At what pressure does Ti3Bi4O12 (I4/mmm) have a density of 8.598 g/cm³, within 0.030 g/cm³? This is determined by calculation, using PBEsol in VASP. The settings that can be calculated are 0, 2.5, 5 and 7.5 GPa. Values in between cannot be run.

The initial run was made at 0 GPa and gave 8.256 g/cm³. The result stands too low, and pressure raises the density. On that basis 5 GPa is chosen next and gives 8.545 g/cm³.

The step helped but did not go far enough. The next run, at 7.5 GPa, gives 8.679 g/cm³. The target of 8.598 g/cm³ falls between the results for the neighbouring settings 5 GPa and 7.5 GPa. Neither is within tolerance, so the search closes with no setting found. The best available is 5 GPa at 8.545 g/cm³, and a straight-line estimate puts the target near 6.0 GPa.

The following table summarises every run, in the sequence in which each was made.

| pressure (GPa) | density (g/cm³) |
|---|---|
| 0 | 8.256 |
| 5 | 8.545 |
| 7.5 | 8.679 |